Thickness of a film with (110) faces and the band gap of RbBr (rock salt)

This section asks one question. What thickness of a film with (110) faces gives RbBr (rock salt) a band gap of 4.846 eV, within 0.020 eV? Runs with r2SCAN in GPAW 26.7.0 settle it. All structures were first relaxed with PBEsol. The calculations here used those structures. The calculations can be done at 4.8, 9.7, 14.5 and 19.4 Å only.

A first run at 19.4 Å gives 4.513 eV. The search started from an extreme setting. That run gave a value that was too low. All remaining settings therefore lie on one side. The next choice was 14.5 Å, which gave 4.520 eV.

This moved toward the target, but not far enough. We go further, to 9.7 Å. The result is 4.556 eV. The direction was right, the step too short. A run at 4.8 Å goes further and gives 4.855 eV. This is close enough to the target of 4.846 eV. The search stops here.